The volume per atom of crystals that contain vanadium and the choice of one crystal to match a target

We searched among 10 crystals that contain vanadium for one with a volume per atom of 14.98 Å³, within 0.20 Å³, calculating the volume per atom of one candidate at a time with r2SCAN in VASP. The mean atomic mass of each candidate was already known and was listed in the table below.

```
candidate     structure  mean atomic mass (u)
VInO4              Cmcm                  38.3
V2Mo8Si3Ge3          C2                  73.2
TiVN2              Pmm2                  31.7
Hf3VSi8            C222                  67.6
TaNb2V3N6          Amm2                  50.3
VWO4               P2_1                  49.8
HfTi2VSi4Ge4       C222                  60.7
VInAsN             P3m1                  63.7
NbV5C3             P31m                  42.6
V12AlSn3           Pmmm                  62.2
```

For crystals that contain vanadium, earlier results indicated that a higher mean atomic mass mostly went with a larger volume per atom. We used this to choose among the candidates.

For the first candidate, VInO4, the calculation gave 13.61 Å³. Since the value was below the target, the search moved to a higher mean atomic mass with NbV5C3, at 42.6 u, which gave 11.38 Å³. Contrary to the rule of thumb, the value for NbV5C3 lay further from the target, which showed that mean atomic mass alone did not decide the outcome. We continued. Since the value was below the target, the search moved to a higher mean atomic mass with HfTi2VSi4Ge4, at 60.7 u, which gave 15.03 Å³. This crystal fell within the tolerance, so the search was complete after three runs.